# Finding the share of H replaced by F that gives MoH (P4_2/mmc) a chosen lattice parameter a

For MoH (P4_2/mmc), the task is to find the share of H replaced by F at which the lattice parameter a equals 2.93 Å to within 0.01 Å. The runs below are PET-OMAD-S calculations done in UPET 0.3.1. Calculations are available at 0, 6.25, 12.5 and 25 % and at no other settings.

The first run, at 25 %, gives 3.00 Å. The first run used a setting at one end of the range, and its value came out too high. Only settings on one side remain, so the next run uses 12.5 %. It gives 2.95 Å.

If we draw a straight line through the last two results, it meets the target at roughly 7.5 %. We use the closest setting, 6.25 %, and obtain 2.93 Å. With this result close enough to 2.93 Å, the search ends after three runs.